**Selecting a crystal from crystals of space group P3m1 by its effective hole mass**

To find which of 16 crystals of space group P3m1 reaches an effective hole mass of 0.333 mₑ within 0.030 mₑ, the candidates are calculated in turn with r2SCAN in GPAW.

Earlier calculations provide the minimum direct gap for every candidate, as shown in the following table.

```
candidate   minimum direct gap (eV)
YAl3N4                          3.0
Cd7HgSe8                        0.7
GaBN2                           3.6
ScAgS2                          2.3
Zn2Pb2SeS3                      1.4
ZnPbSeS                         1.3
LuAl3N4                         3.4
ZrZnN2                          3.1
Zn5Cd3S8                        1.7
Ca2Mg4Bi3P                      1.1
GeC5                            2.8
Mg3TeSeS                        2.1
InB2PN2                         0.5
AlGa3Sb4                        0.5
Ga6As5P                         1.1
Zn8TeSe3S4                      0.8
```

In earlier results for crystals of space group P3m1, the effective hole mass mostly rises with the minimum direct gap, so that a larger minimum direct gap goes with a larger effective hole mass. The candidates are chosen accordingly. Starting with LuAl3N4, the calculated effective hole mass is 1.001 mₑ. The last result exceeds the target, so InB2PN2 is calculated next, with a smaller minimum direct gap of 0.5 eV. It gives 0.319 mₑ. With this result inside the tolerance, the crystal is identified, and the workflow stops after two runs.